The goal is the share of Al replaced by Ga that brings the band gap of AlInAsP (R3m) to 0.21 eV, within 0.04 eV. We calculate with PBEsol in VASP 6.6.1. For this question, the data set offers runs at 0, 33.3, 66.7 and 100 % and nowhere else.

A first run at 100 % returns 0.00 eV.

A value that is too low at the outermost setting leaves only one direction open. The search therefore tries 66.7 % next and obtains 0.19 eV. This lies within the tolerance, so the search stops.